# Volume per atom of TiSn3TeS7 (R3m) as a function of biaxial strain in the (0001) plane

The question is this. At what biaxial strain in the (0001) plane does the volume per atom of TiSn3TeS7 (R3m) reach 24.6 Å³, within 0.1 Å³? We answer it with PET-MAD-S 1.6 calculations in UPET. The available settings are -1.5, -0.75, 0, +0.75 and +1.5 %. No others can be run.

We start at 0 %. The result is 24.1 Å³. The current value is too low. It is known that stretching a crystal usually gives it more volume. This points towards +0.75 %, which gives 24.4 Å³. A linear estimate from the last two points puts the target near +1.25 %. We run at +1.5 %, the closest setting on offer, and get 24.6 Å³. This is within the tolerance, so the search ends.